### Search among crystals that contain tantalum for a wanted density of states near the Fermi level

We searched 8 crystals that contain tantalum for one with a density of states near the Fermi level of 0.67 states/eV per atom, within 0.01 states/eV per atom, calculating the density of states near the Fermi level of each candidate in turn with optB88-vdW in SIESTA 5.4.2. The crystal structures had been relaxed beforehand with PBE. The following table lists the mean atomic mass, already known for each candidate.

```
candidate  structure  mean atomic mass (u)
Ba2TaRuO6      Fm-3m                 65.27
Sr2TiTaO6     P4/mmm                 50.01
TaRe          P4/nmm                183.58
Ta2NbSi6        C222                 69.26
TaPd          P4/nmm                143.69
Ta2VSi6         C222                 64.59
TiTaAlC       P6_3mc                 66.95
TaAuPb2O6      Fm-3m                 88.83
```

Earlier results for crystals that contain tantalum showed that those with a higher mean atomic mass mostly had a higher density of states near the Fermi level, and this guided the choice of candidates.

TiTaAlC was taken first, and its density of states near the Fermi level came out at 0.35 states/eV per atom.

Because the last result was too low, TaPd, with a higher mean atomic mass of 143.69 u, was calculated next and gave 0.61 states/eV per atom.

That was too low, so a crystal with a higher mean atomic mass came next: TaRe, whose mean atomic mass was 183.58 u. It gave 0.66 states/eV per atom.

This crystal met the requirement, and no further candidates were checked.